We seek the pressure that brings the minimum direct gap of LiGeBO4 (I-4) to 5.004 eV, within 0.008 eV, using PBEsol calculations in VASP. Given: calculations can be carried out at 0, 1.5, 3 and 6 GPa and at no intermediate or further setting.

The first run is at 6 GPa and gives 5.130 eV. Since the first run already sat at an end of the range and came out too high, every remaining candidate lies on one side of it. Next: 3 GPa. Result: 5.059 eV. Estimate (straight line, last two runs): 0.7 GPa. Available setting closest to it: 0 GPa, with 4.982 eV. By a straight line through the last two points, the target lies at about 0.9 GPa. Next run at 1.5 GPa, the nearest possible setting, gives 5.021 eV. The target 5.004 eV falls between the results for 0 GPa and 1.5 GPa, which are adjacent settings. Both miss the tolerance. Closest: 1.5 GPa, at 5.021 eV. A straight line between the two results crosses the target near 0.8 GPa.